Target: a Debye temperature of 180 K within 10 K. Candidates: 11 crystals that contain lead. Calculations: r2SCAN+rVV10, the unnamed code, one at a time.

Earlier calculations give the following values of volume per atom for the candidates.

| candidate | structure | volume per atom (Å³) |
|---|---|---|
| CaZr2PbO6 | Cmmm | 13.599 |
| PbS | rock salt | 26.217 |
| RbPb2AsBr2 | P-6m2 | 32.886 |
| TaAlPb2O6 | Fm-3m | 11.972 |
| PbTe | rock salt | 34.173 |
| ZrTiPb2O6 | P4mm | 13.578 |
| ZrGePb2O6 | Amm2 | 13.521 |
| PbSeO3 | P2_1/m | 15.540 |
| BaPbO2 | R-3m | 23.662 |
| WPbO4 | I4_1/a | 14.780 |
| PbSbS2Br | C2/m | 28.187 |

Among crystals that contain lead, a larger volume per atom has mostly gone with a lower Debye temperature in earlier results. The choice of candidate follows this trend. First, PbSeO3. Result: 236 K. Above the target, so the choice moves to a larger volume per atom. BaPbO2 (23.662 Å³) gives 176 K. The target is 180 K, and this crystal meets it. Total: two runs.